We sought the pressure at which the density of LiZn3B (P6/mmm) reaches 5.53 g/cm³ to within 0.04 g/cm³, using PBE calculations in GPAW. Runs are available at 0, 3, 6, 9 and 12 GPa and at no other settings.

At 0 GPa, the initial run gave a value of 5.11 g/cm³. The next setting, 3 GPa, was selected on physical grounds: the value so far was too low, and pressure raises the density. This run gave 5.32 g/cm³. A straight line through the last two points reaches the target at about 6.0 GPa. The nearest available setting is 6 GPa, which gave 5.51 g/cm³. The result is within the tolerance, and no further runs were needed. In total the search took three runs.